**Determination of the biaxial strain in the (001) plane required for a target strain normal to the plane in TiN (rock salt)**

The aim was to identify the biaxial strain in the (001) plane at which TiN (rock salt) has a strain normal to the plane of -0.5 %, within 0.1 %. To this end, PET-OMat-S calculations were carried out with UPET. The available settings are restricted to -1.5, -0.75, +0.75 and +1.5 %.

The search was started at -1.5 %, where 0.9 % was found. The value obtained so far was too high. Since a crystal that is stretched in a plane usually gets thinner across it, the search moved to -0.75 %, which gave 0.5 %.

As the target had not yet been reached, the setting was moved further to +0.75 %, where -0.4 % was obtained. This result agrees with the target within the tolerance, so that no further runs were required.